Matching a required volume per atom of HfSe2 (CdI2 type) through the biaxial strain in the (0001) plane

The aim of this part was to find the biaxial strain in the (0001) plane at which the volume per atom of HfSe2 (CdI2 type) reached 24.99 Å³, within 0.06 Å³. To answer this, calculations were run with rev-vdW-DF2 in VASP. The only settings at which runs could be carried out were -0.75, 0, +0.75 and +1.5 %.

The search began at 0 %, with a result of 24.83 Å³.

At this point the value was too low. From physics, stretching a crystal usually gives it more volume. Following this, +0.75 % was run next and gave 25.11 Å³.

Although the target of 24.99 Å³ fell between the results of 0 % and +0.75 %, neither of these neighbouring settings came within the tolerance, so the search found no setting. The nearest result was 25.11 Å³, obtained with +0.75 %. Linear interpolation placed the target at roughly +0.43 %.